The biaxial strain in the (10-10) plane that gives PdMoGe (P-62m) a chosen strain normal to the plane

This entry finds the biaxial strain in the (10-10) plane at which the strain normal to the plane of PdMoGe (P-62m) reaches -3.24 %, within 0.30 %. Calculations with PBE in Quantum ESPRESSO 7.5 supply each value. Only the settings -3, -1.5, +1.5 and +3 % are available for this search.

The search begins at +1.5 %, which yields -1.58 %. The value so far is too high. Since a crystal that is stretched in a plane usually gets thinner across it, the search moves to +3 %, which gives -3.05 %. This lies within the tolerance, so the search stops here.